Target: a Fermi velocity of 7.50 ×10⁵ m/s for AlNi (CsCl type), within 0.01 ×10⁵ m/s. Setting: pressure. Method: PBEsol in GPAW 26.7.0. For this, the options are 0, 1.5, 3 and 6 GPa, with nothing outside that list.

We start at 6 GPa, which gives 7.54 ×10⁵ m/s.

Run one used an extreme setting, and its value was too high. That leaves settings on one side only, and 3 GPa comes next, giving 7.48 ×10⁵ m/s. The target of 7.50 ×10⁵ m/s lies between what 3 GPa and 6 GPa give, and those two are neighbours, so no setting remains to try. Neither result is within tolerance. The best available is 3 GPa with 7.48 ×10⁵ m/s, and linear interpolation suggests about 4.0 GPa.